The aim is to identify, among 11 crystals of two elements, a crystal whose Debye temperature is 470.0 K to within 10.0 K. Candidates are calculated one after another with PW91 using GPAW.

The volume per atom of each candidate is known from earlier calculations and is listed below.

| candidate | structure | volume per atom (Å³) |
|---|---|---|
| SnSe | rock salt | 27.7 |
| GaP | zinc blende | 21.2 |
| GaN | wurtzite | 12.1 |
| SnTe | rock salt | 32.7 |
| NaF | rock salt | 12.8 |
| AlSb | zinc blende | 29.9 |
| GaSb | zinc blende | 29.8 |
| SnS | rock salt | 24.8 |
| NiMo3 | Cu3Au type | 14.5 |
| YSe | rock salt | 23.9 |
| YPb3 | Cu3Au type | 29.1 |

The choice of candidate is guided by earlier results for crystals of two elements: where the volume per atom is larger, the Debye temperature is mostly lower.

GaSb is taken first. Its Debye temperature comes out as 248.3 K.

Since the result is below target, GaP is chosen for its smaller volume per atom of 21.2 Å³. It gives 422.7 K.

Too low, so the search moves to a smaller volume per atom. NiMo3, with 14.5 Å³, gives 386.6 K.

For NiMo3, the value departed from the target against expectation, which indicates that the volume per atom is not the only relevant factor. Since the result is below target, GaN is chosen for its smaller volume per atom of 12.1 Å³. It gives 600.8 K.

The straight line through the two most recent results reaches the target at a volume per atom of about 13.6 Å³. NaF, whose volume per atom of 12.8 Å³ is nearest, yields 475.5 K.

As the result falls within the tolerance, this crystal is the one the search was for.